We sought, among 9 crystals that contain zinc, a crystal with a density of 5.1 g/cm³ to within 0.1 g/cm³. Candidates were calculated one after another with PBE0 using the unnamed code. The mean atomic mass of each candidate is already known and is listed below.

```
candidate   structure  mean atomic mass (u)
ZnO               R3m                    41
ZnGeAs2         I-42d                    72
ZnSe         wurtzite                    72
Zn2GePbP4         I-4                    67
ZnPbP2          I-42d                    84
ZnHgSe2            Cm                   106
ZnCdSi2As4        I-4                    67
ZnGeSb2         I-42d                    95
ZnGeP2          I-42d                    50
```

Earlier results for crystals that contain zinc show that those with a higher mean atomic mass mostly have a higher density. This trend was used to guide the choice among the candidates.

The search started with ZnGeSb2, whose density comes out as 5.5 g/cm³.

As the result exceeds the target, we turned to a crystal with a lower mean atomic mass, namely ZnPbP2 (84 u), which yields 5.8 g/cm³.

Contrary to the rule of thumb, the result for ZnPbP2 moved away from the target, indicating that the mean atomic mass is not the only factor. To lower the result, we selected a crystal with a lower mean atomic mass: Zn2GePbP4, at 67 u. Its calculation yields 5.1 g/cm³.

This agrees with the target of 5.1 g/cm³ within the tolerance, so this crystal is the one sought, identified after three runs.